### Crystals of space group Pm that contain oxygen: selection by volume per atom

Which of 16 crystals of space group Pm that contain oxygen has a volume per atom of 12.539 Å³, within 0.500 Å³? To answer this, the volume per atom is calculated for one candidate at a time with PBE in the unnamed code. Each candidate's mean atomic mass, known beforehand, is given in the following table.

| candidate | mean atomic mass (u) |
|---|---|
| CaZn3O4 | 37.53 |
| La2YAlO6 | 48.97 |
| Mg3CdO4 | 31.17 |
| BaZnSeO | 74.42 |
| Ba4ZnCd3Se4O4 | 83.24 |
| CdCu3O4 | 45.88 |
| TiV4RuW2O20 | 37.16 |
| MgZnCd2S3O | 53.34 |
| Ta2NbBiO10 | 58.84 |
| HfMoO5 | 50.63 |
| Ta2NbVO10 | 47.55 |
| MgZn3Sn2O8 | 41.85 |
| SiGe2SnO8 | 35.00 |
| ZrHfGe2O8 | 45.25 |
| Ta2NbAsO10 | 49.27 |
| Cr3WO8 | 38.98 |

For crystals of space group Pm that contain oxygen, earlier results indicate that the volume per atom is mostly larger where the mean atomic mass is higher. This trend guides the choice.

The search starts with MgZn3Sn2O8, whose volume per atom is found to be 11.994 Å³.

Too low a result leads to ZrHfGe2O8, a candidate with a higher mean atomic mass (45.25 u). The calculation gives 11.964 Å³.

With ZrHfGe2O8, the value moves away from the target despite the rule of thumb, so the mean atomic mass cannot be all that counts. The search proceeds. Since the result falls short of the target, the next candidate is Ta2NbVO10, with a higher mean atomic mass of 47.55 u. Its result is 13.767 Å³.

This is too high, so a crystal with a lower mean atomic mass comes next: CdCu3O4, whose mean atomic mass is 45.88 u. It gives 12.452 Å³.

In total four runs were needed to find the crystal that was looked for.